I was looking for one among 14 films that contain arsenic with an ionisation energy of 5.32 eV, to within 0.04 eV. Each candidate was calculated in turn in CP2K using PBE+D3(BJ).

The band gap of each candidate was already known from earlier calculations:

```
candidate	crystal structure	film	band gap (eV)
Al2GaAs2P(010)	Imm2	12.0 Å	1.17
Al2AsP(11-20)	R3m	7.9 Å	1.25
Al4SbAs3(10-10)	–	14 Å, Sb at the surface	0.69
SrCd2SbAs(11-20)	–	9 Å, As at the surface	0.40
CdSiAs2(11-20)	R3m	4.1 Å	1.09
Ga5As2P3(110)	–	10 Å, As at the surface	0.80
InAs(110)	zinc blende	12.9 Å	0.53
AlAs(110)	zinc blende	8.1 Å	1.16
Al4As3P(10-10)	–	14 Å, P at the surface	1.64
AlGaBiAs(11-20)	R3m	10.8 Å	0.23
In5SbAs2P2(100)	Imm2	4.4 Å	1.54
AlGa2In3As3P3(10-10)	P31m	18.5 Å	0.73
Al4As3N(10-10)	–	14 Å, N at the surface	0.97
CaCdAsBr(11-20)	P-6m2	7.2 Å	1.69
```

Earlier results for films that contain arsenic showed that those with a larger band gap mostly had a higher ionisation energy, so I used that to guide the choice. The search began with InAs(110), for which I got 4.85 eV. That was too low, so I took a crystal with a larger band gap next: Al4As3N(10-10), with a band gap of 0.97 eV. It gave 4.88 eV. Too low, so I moved to a larger band gap and tried Al2AsP(11-20), whose band gap is 1.25 eV. The result was 5.46 eV. Joining the last two results with a straight line gave about 1.18 eV for the band gap needed. I picked Al2GaAs2P(010) (1.17 eV), the nearest one left, and got 5.34 eV. With this crystal inside the tolerance, the search was complete after four runs.